This problem asks for the pressure that brings the volume per atom of WMo6C7 (P-6m2) to 10.16 Å³, within 0.01 Å³. Each run is a MACE-MPA-0 calculation in MACE. The settings for which runs can be made are limited to 0, 2, 4 and 6 GPa. Values between or beyond these cannot be calculated.

The search begins at 0 GPa, where the result is 10.27 Å³. The result so far is too high, and since pressure lowers the volume per atom, the setting 2 GPa is the appropriate next step. It gives 10.22 Å³.

A linear estimate from the last two results places the target at about 4.4 GPa. The closest setting available, 4 GPa, gives 10.16 Å³. The target is thus met within the tolerance, and the search concludes after three runs.